This part concerns IrSn2 (fluorite). Using PBEsol calculations in the unnamed plane-wave code, I search for the share of Sn replaced by Ge at which its lattice parameter a is 6.2980 Å, give or take 0.0030 Å. I have set up calculations at 0, 3.12, 6.25 and 12.5 % only. Settings between these values are not possible.

I started at 0 %, which gives 6.3478 Å. Since the first value, taken at one end of the available settings, was too high, the remaining candidates all lie on a single side. Next comes 6.25 %, and it gives 6.3241 Å. On a linear estimate through the last two runs, the target lies at about 13.1 %. I used 12.5 %, the nearest available, and obtained 6.2967 Å. This result lies within the tolerance, and I ended the search at this point.